Setting the band gap of SiGeO4 (Cmmm) by biaxial strain in the (001) plane

At which biaxial strain in the (001) plane does the band gap of SiGeO4 (Cmmm) reach 4.78 eV, within 0.02 eV? HSE06@PBE calculations in GPAW are used to find out. The geometries come from a prior relaxation with PBEsol. Runs are available only at 0, +1, +2 and +3 %.

Run 1 at +1 %: 4.91 eV. The value exceeds the target. With a single point the direction is unknown, so the next run is at 0 %, giving 5.05 eV. From the last two runs, a straight line places the target at roughly +1.9 %, so the nearest available setting, +2 %, is run next and gives 4.78 eV. The value falls inside the tolerance, and the search ends here.